The target is a change in volume per atom of 1.136 %, with a tolerance of 0.030 %. The candidates are 11 germanium-doped crystals that contain silicon. The change in volume per atom comes from PET-OMat-S calculations in UPET 0.3.1, one crystal at a time.

Earlier calculations give the distance to the site's neighbours of each candidate. They are listed below.

\begin{tabular}{lrrr}
\hline
candidate & crystal structure & defect & mean distance to neighbours (Å) \\
\hline
W3MoSi8 & Pmmm & Ge-doped, cell of 24 atoms & 2.66 \\
CdSiAs2 & I-42d & Ge-doped, cell of 32 atoms & 2.49 \\
ZnCu2SiSe4 & Pmn2\_1 & Ge-doped, cell of 32 atoms & 2.43 \\
Mg2SiSnN4 & I-4 & Ge-doped, cell of 32 atoms & 1.89 \\
NaAlSi & P4/nmm & Ge-doped, cell of 24 atoms & 2.63 \\
Si5PbC6 & Cm & Ge-doped, cell of 24 atoms & 2.03 \\
NiSi2 & fluorite & Ge-doped, cell of 24 atoms & 2.40 \\
CoCuSi4 & R-3m & Ge-doped, +4.5\% biaxial strain in the (0001) plane, cell of 24 atoms & 2.65 \\
CoNiSi4 & P4/mmm & Ge-doped, −1\% biaxial strain in the (001) plane, cell of 24 atoms & 2.36 \\
ZrSiO4 & I4\_1/a & Ge-doped, cell of 48 atoms & 1.77 \\
MgSiP2 & I-42d & Ge-doped, cell of 40 atoms & 2.36 \\
\hline
\end{tabular}

The choice is guided by earlier results for germanium-doped crystals that contain silicon. In these, a larger distance to the site's neighbours mostly comes with a smaller change in volume per atom.

1. The first candidate is Ge-doped Mg2SiSnN4. Its change in volume per atom comes out at 1.343 %.
2. This is too high. A crystal with a larger distance to the site's neighbours is next: Ge-doped Si5PbC6, with 2.03 Å. It gives 1.153 %.

This crystal is the match. The search took two runs.